We want the pressure at which Mg2IBr3 (P3m1) has a lattice parameter a of 3.868 Å, give or take 0.005 Å. The runs below use PBE+D3(BJ) in GPAW 26.7.0. The choice is limited to 0, 1, 2 and 3 GPa, so any answer has to be one of those.

The first run, at 0 GPa, gives 3.906 Å. The value so far is too high. Since pressure usually shortens the lattice parameters, the next setting to try is 2 GPa, and that gives 3.840 Å. A straight line through the last two runs reaches the target at about 1.2 GPa. The nearest available setting is 1 GPa, which gives 3.871 Å. That is within the tolerance, so the search stops here.

For reference, here are all the runs described above, in the order they were made:

| pressure (GPa) | a (Å) |
|---|---|
| 0 | 3.906 |
| 2 | 3.840 |
| 1 | 3.871 |